The aim is to find the biaxial strain in the (0001) plane at which GaN (wurtzite) has a density of 5.54 g/cm³, within 0.02 g/cm³. The runs were made with MACE-MPA-0 in MACE. Only the settings 0, +1.5, +3 and +4.5 % are available for runs.

The first run, at +3 %, gives 5.67 g/cm³. It is known that stretching a crystal usually lowers its density. As the value obtained so far is too high, the search moves to +4.5 %, and the result there is 5.54 g/cm³. The result lies within the tolerance, and the search stops here.